We want to find, among 11 films with (110) faces, a crystal with a work function of 4.1 eV, allowing 0.1 eV either way. The work function is calculated for one candidate after another with PBEsol in SIESTA 5.4.2. Before we start, it helps to look at the mean nearest-neighbour distance of each candidate, which is known from earlier calculations.

| candidate | crystal structure | film | mean nearest-neighbour distance (Å) |
|---|---|---|---|
| ScInCu2(110) | Heusler | 4.5 Å | 2.66 |
| NaLi4Ag2Pb(110) | – | 9 Å, Na at the surface | 2.75 |
| Ba2Ca3(110) | – | 10 Å, Ba at the surface | 3.76 |
| Lu2ScAg3(110) | – | 7 Å, Lu at the surface | 2.88 |
| Ti2CuRu(110) | P4/mmm | 4.3 Å | 2.48 |
| LiLu2Pt(110) | Heusler | 4.8 Å | 2.78 |
| AgSe(110) | zinc blende | 12.4 Å | 2.56 |
| LiIn2Ru(110) | Heusler | 4.5 Å | 2.73 |
| AlRu(110) | CsCl type | 4.2 Å | 2.59 |
| V(110) | bcc | 8.5 Å | 2.47 |
| InW(110) | – | 9 Å, In at the surface | 2.71 |

Earlier results for films with (110) faces show that those with a larger mean nearest-neighbour distance mostly have a smaller work function. We can use this to guide our choice.

We start with LiIn2Ru(110). The calculation gives 3.7 eV. Since the value falls short, we look for a smaller mean nearest-neighbour distance. AlRu(110) has 2.59 Å, and its result is 4.6 eV. From a linear estimate through the last two points, the target lay near a mean nearest-neighbour distance of 2.67 Å. The nearest candidate left was ScInCu2(110), with 2.66 Å. Its result was 3.9 eV. The search is now finished, and it has not found the crystal we were after. From the rule behind the search and the values computed so far, the mean nearest-neighbour distance should fall between 2.59 Å and 2.66 Å. Checking the remaining candidates shows that none of them is in this range. The nearest result came from ScInCu2(110), at 3.9 eV.